Adjusting thickness of a film with (100) faces to reach a target mean nearest-neighbour distance for KAuS (Cmcm)

Question: at which thickness of a film with (100) faces does the mean nearest-neighbour distance of KAuS (Cmcm) reach 2.6089 Å, within 0.0004 Å? Answered with r2SCAN calculations in the unnamed code. The available settings are 6.3, 9.4, 12.5 and 15.7 Å, and no runs can be made at other values.

At 12.5 Å the calculation gives 2.6078 Å. Below target. To find the direction, a second run at 9.4 Å: 2.6054 Å. The step went the wrong way, so the next run is at 15.7 Å. Result: 2.6088 Å. That lies close enough to the target of 2.6089 Å, and the search stops here after three runs.